I looked for the pressure at which the lattice parameter a of InAs (zinc blende) hits 5.98 Å (tolerance 0.01 Å), using GFN1-xTB in tblite. Runs are only available at 0, 1.5, 3 and 4.5 GPa.

Starting at 0 GPa: 6.08 Å. Since pressure usually shortens the lattice parameters and the value so far is too high, 3 GPa is the next setting to try. It gives 5.98 Å. That meets the target of 5.98 Å within the tolerance, so no further runs are needed.